### Locating the pressure at which NbSn2S6 (P-3m1) reaches a set volume per atom

For NbSn2S6 (P-3m1), we look for the pressure at which the volume per atom equals 21.69 Å³ to within 0.20 Å³. Each run uses rVV10 in the unnamed plane-wave code. The available runs cover 0, 2, 4 and 6 GPa and no other settings.

The first run, at 0 GPa, gives 22.36 Å³.

So far the result is too high. It is known that pressure lowers the volume per atom. This points to 2 GPa as the next setting, which yields 21.30 Å³.

The search ends without a match. Settings 0 GPa and 2 GPa are neighbours, and their results enclose 21.69 Å³, yet both fall outside the tolerance. Closest is 2 GPa at 21.30 Å³. Linear interpolation puts the target near 1.3 GPa.